We have 15 crystals of space group Cm and want one with a shear modulus of 64.3 GPa, within 5.0 GPa. The shear modulus is calculated for one candidate at a time, with PET-OMat-S using UPET.

Earlier calculations already give the mean nearest-neighbour distance of each candidate, as listed in the table below.

```
candidate     mean nearest-neighbour distance (Å)
Mg2ZnHgS4                                  2.4306
Cs4Sb3P3                                   2.9504
Mo3Si3C5                                   1.9170
Ti2MoSi5Ge                                 2.6361
ZnBe2CdTe3Se                               2.4410
Al2GaBSb2As2                               2.3584
GaIn3Bi2Sb2                                2.8228
YScGaN3                                    2.1537
MgZnCd2Co2O6                               2.0307
Al2In4Sb3P3                                2.5944
Al6Co2Ni3Cu                                2.4681
Zr2Hf3C4N                                  2.3063
Be6Te5Se                                   2.3659
Zn2Cd6Se5S3                                2.5400
Ti3W3C5                                    2.0815
```

Earlier results for crystals of space group Cm show that those with a larger mean nearest-neighbour distance mostly have a lower shear modulus, and this guides the choice of candidates. The first candidate is Ti3W3C5, with a shear modulus of 144.6 GPa. This is too high, so a crystal with a larger mean nearest-neighbour distance comes next: Zn2Cd6Se5S3, with 2.5400 Å. It gives 17.9 GPa. Joining the last two results with a straight line points to a mean nearest-neighbour distance near 2.3721 Å. The closest remaining candidate is Be6Te5Se, at 2.3659 Å, which yields 41.2 GPa. A straight line through the last two results puts the target at a mean nearest-neighbour distance of about 2.1933 Å. Of the remaining candidates, YScGaN3 comes nearest, with 2.1537 Å, and gives 62.1 GPa. That is close enough to 64.3 GPa, and the search ends with this crystal.